Using VASP 6.6.1 with r2SCAN, the minimum direct gap was computed candidate by candidate to find which of 14 crystals of space group I4/mmm comes to 3.584 eV within 0.200 eV. For reference, the table below lists the formation energy of all candidates, taken from earlier calculations.

| candidate | formation energy (eV/atom) |
|---|---|
| Na3ScBr4F2 | -2.36 |
| Cs2Sn2BrCl5 | -1.59 |
| Ca2CdH6 | -0.31 |
| SiPb2O4 | -1.84 |
| Ca2SiO4 | -3.21 |
| In2Pb3O6 | -1.32 |
| Na2La2Sn3O10 | -2.38 |
| BaCu2S2 | -1.12 |
| Ca2SnO4 | -2.62 |
| Cu2PbS2 | -0.35 |
| Pb5Te4S | -0.52 |
| K2Na2I2O | -1.50 |
| Mg6ZnO7 | -2.83 |
| Ba3NiO4 | -2.35 |

Among crystals of space group I4/mmm, a higher formation energy has mostly gone with a smaller minimum direct gap in earlier results, and the choice of candidates follows this trend.

1. The search opens with In2Pb3O6, whose minimum direct gap comes out at 1.620 eV.
2. Below target. Next is Na2La2Sn3O10, chosen for its lower formation energy (-2.38 eV/atom), with the result 2.537 eV.
3. Since the value falls short, a candidate with a lower formation energy comes next. That is Mg6ZnO7 (-2.83 eV/atom), which gives 4.582 eV.
4. From a straight line through the two most recent results, the target corresponds to a formation energy of roughly -2.61 eV/atom. The nearest remaining candidate, Ca2SnO4 (-2.62 eV/atom), gives 4.101 eV.

Based on the results so far and the rule guiding the search, the sought crystal should have a formation energy between -2.62 eV/atom and -2.38 eV/atom. None of the untried candidates falls in this interval, so the search ended without a match after four runs. The closest result was that of Ca2SnO4, at 4.101 eV.